The question is which of 16 crystals of space group P-6m2 has a mean nearest-neighbour distance of 2.45 Å, within 0.03 Å. I calculate the mean nearest-neighbour distance for one candidate at a time with PBE+D3(BJ) in VASP.

The candidates and their known mean atomic masses:

\begin{tabular}{lr}
\hline
candidate & mean atomic mass (u) \\
\hline
WMoN2Cl2 & 63.1 \\
WMo3S8 & 60.7 \\
MoSeS & 69.0 \\
W3MoS8 & 75.3 \\
TaAsI & 127.6 \\
CdHgBiF & 135.2 \\
Ag3BrCl2 & 79.1 \\
VBiSe2O2 & 75.0 \\
BiSbSe4 & 107.8 \\
AlBP2 & 24.9 \\
InB2As3 & 60.2 \\
TaWP2Cl2 & 82.9 \\
SnTeS & 92.8 \\
WMoO4 & 57.3 \\
AlInTe2 & 99.3 \\
HfMo3S8 & 60.2 \\
\hline
\end{tabular}

Earlier results for crystals of space group P-6m2 show that those with a higher mean atomic mass mostly have a larger mean nearest-neighbour distance. I use this to guide the choice of the next candidate.

Run 1: WMo3S8, with a mean nearest-neighbour distance of 2.40 Å.

The last value is too low. I continue with MoSeS, whose mean atomic mass of 69.0 u is higher, and get 2.46 Å.

With this crystal the target is met, and I end the search after two runs.